This search varies the biaxial strain in the (001) plane for CaF2 (fluorite) until its minimum direct gap comes within 0.04 eV of 7.49 eV. Each run uses PBEsol in Elk 10.4.9. Runs are possible only at 0, +1.5, +3 and +4.5 %.

A run at +3 % opens the search with 6.97 eV. The value is too low. To learn which way it moves, we run at +1.5 % as well and obtain 7.23 eV. The linear estimate from the last two runs is about 0.0 %. We run at 0 %, the closest available setting, and get 7.48 eV. The value falls within the tolerance. No further run is needed.